At what pressure does the density of AlIn6Sb4P3 (R3m) come to 5.284 g/cm³, within 0.009 g/cm³? Calculations with PBEsol in the unnamed plane-wave code answer this. The available settings are limited to 0, 0.5, 1 and 1.5 GPa.

The first calculation is done at 1 GPa. It comes out at 5.265 g/cm³.
Our current value is too low, and pressure raises the density. The search therefore moves to 1.5 GPa, which gives 5.311 g/cm³.
The target of 5.284 g/cm³ sits between the results for 1 GPa and 1.5 GPa, two neighbouring settings, but neither comes within the tolerance. The search therefore ends with no setting found. The closer result belongs to 1 GPa at 5.265 g/cm³, and a straight line between the two gives about 1.21 GPa as the point where the target would be met.